The question is which of 8 crystals that contain gallium has a band gap of 1.0 eV, within 0.1 eV. I calculated the band gap for one candidate at a time, with PBEsol+D3(BJ) in GPAW. The crystal structures had been relaxed beforehand with r2SCAN, a different method from the one used here. Below is the mean atomic mass of each candidate, known before the search.

```
candidate   structure  mean atomic mass (u)
GaCuHg2S4         I-4                  82.8
GaAl3N4            Cc                  25.8
GaCuHg2Se4        I-4                 106.3
GaIn2BiP2        P3m1                  95.0
AlGa5N6          P31m                  38.3
GaCuHg2Te4        I-4                 130.6
Al4GaSb5          I-4                  78.6
Ga3InSbP3          Cm                  67.3
```

For crystals that contain gallium, earlier results link the two properties in opposite directions. Those with a higher mean atomic mass mostly have a smaller band gap. I picked candidates on that basis.

The first candidate is AlGa5N6. Its band gap comes out as 2.3 eV.

That is too high. So the next candidate has a higher mean atomic mass: Al4GaSb5, at 78.6 u. It gives 1.0 eV.

This is the one. The search among the crystals stops here.